### Biaxial strain in the (0001) plane required for a given density of Al2AsP (R3m)

This memo describes a search for the biaxial strain in the (0001) plane at which Al2AsP (R3m) has a density of 3.05 g/cm³, with a tolerance of 0.01 g/cm³. The calculations use GFN1-xTB in tblite. Only the following settings can be evaluated: -1, -0.5, 0, +0.5 and +1 %.

An initial run is made at +0.5 % and gives 3.07 g/cm³. The value so far is too high. Since stretching a crystal usually lowers its density, the next run uses +1 %, which gives 3.05 g/cm³. The result is close enough to the target, and the search stops after two runs.